The aim here is to find the thickness of a film with (10-10) faces that gives TiCuSn (P6_3mc) a density of states near the Fermi level of 0.883 states/eV per atom within 0.050 states/eV per atom. All calculations were done with PBE in GPAW 26.7.0. Only 3.8, 7.7, 11.5 and 15.3 Å can be used as settings.

At 11.5 Å, the first calculation yields 0.761 states/eV per atom. The value is too low. Since one run alone does not indicate the direction, I tried 3.8 Å next and obtained 1.635 states/eV per atom. Because the results at 3.8 Å and 11.5 Å lie on either side of the target, I tried 7.7 Å next. This gives 0.904 states/eV per atom. The value is within the tolerance, so the search was complete after three runs.